Effect of strain along [0001] under uniaxial stress on the band gap of ScGaCu2O4 (P-3m1)

The aim is the strain along [0001] under uniaxial stress giving ScGaCu2O4 (P-3m1) a band gap of 0.987 eV, within 0.006 eV, found by PBEsol calculations in VASP 6.6.1. Results are available solely for -1.6, -0.8, 0, +0.8 and +1.6 %.

At 0 % the result is 1.048 eV.

The result exceeds the target, and a single run fixes no direction, so a trial at +0.8 % is made, giving 1.017 eV.

A linear estimate places the target at about +1.57 %. The run at the nearest setting, +1.6 %, yields 0.983 eV.

The target of 0.987 eV is thus met within the tolerance.

The runs are tabulated below in order of execution.

```
strain (%)  band gap (eV)
0                   1.048
0.8                 1.017
1.6                 0.983
```